# Finding the shear strain between [100] and [001] that gives W2MoSi6 (C222) the wanted mean nearest-neighbour distance

To find at which shear strain between [100] and [001] the mean nearest-neighbour distance of W2MoSi6 (C222) comes to 2.528 Å, within 0.002 Å, we ran calculations with PBE in VASP. Only the settings 0, +2.25, +4.5 and +6.75 % can be used for the calculations.

The search begins at 0 %. The result is 2.572 Å. The starting setting sat at the edge of what is available, and the value it produced is too high. That leaves only settings on one side. Running +2.25 % next gives 2.561 Å. The direction was right, but the step was not large enough. A run further on, at +4.5 %, gives 2.544 Å. The straight line through the last two points crosses the target at about +6.6 %. Running at +6.75 %, the closest available setting, gives 2.528 Å. With this result inside the tolerance, the search for 2.528 Å is complete after four runs.